Question: at what strain along [11-20] under uniaxial stress does the uniaxial stress of Bi (R-3m) reach 0.7 GPa, within 0.1 GPa? I answered this with r2SCAN calculations in VASP. There are no runs outside -1.5, -0.75, +0.75 and +1.5 %, so intermediate settings cannot be checked.

A first run at -1.5 % yields -0.7 GPa. The value so far is too low. Since more stretching needs more tensile stress, the next setting to try is +0.75 %, which gives 0.3 GPa.

Fitting a line through the last two results puts the target near +1.65 %. I ran the nearest setting, +1.5 %: 0.7 GPa. This meets the target within the tolerance. Total: three runs.